On the pressure required for a given bulk modulus of LiH (rock salt)

For LiH (rock salt), the pressure is sought at which the bulk modulus comes to 101.7 GPa, within 3.0 GPa. Each run is a calculation with LDA in Quantum ESPRESSO 7.5. The set of settings at which calculations were possible is limited to 0, 5, 10 and 20 GPa.

A first run is made at 0 GPa, giving 40.6 GPa. A value that is too low at an extreme setting leaves only one direction open. Accordingly, 10 GPa was examined next, and it gave 72.0 GPa. A linear estimate from the last two runs places the target near 19.5 GPa. The closest setting that can be used is 20 GPa, and there the value is 100.7 GPa. The target is thus reached within the tolerance, and the search ends here.

The complete sequence of runs is given in the table that follows, beginning with the earliest.

| pressure (GPa) | bulk modulus (GPa) |
|---|---|
| 0 | 40.6 |
| 10 | 72.0 |
| 20 | 100.7 |